For La2MoN2O2 (P-6m2) we set out to find the pressure at which its density reaches 6.332 g/cm³, within 0.020 g/cm³, by calculation with MACE-MPA-0 in MACE 0.3.16. The calculations could only be carried out at 0, 2.5, 5 and 10 GPa, so the answer has to be read from these settings.

Our starting point was 10 GPa, where the calculation gave 6.768 g/cm³. Since pressure raises the density, and the value found so far was too high, the search shifted to 2.5 GPa, where the result was 6.442 g/cm³. A straight line through the last two runs reaches the target at about 0.0 GPa. The nearest available setting is 0 GPa, and the run there gave 6.326 g/cm³. That is close enough to the target of 6.332 g/cm³, and no further runs were needed.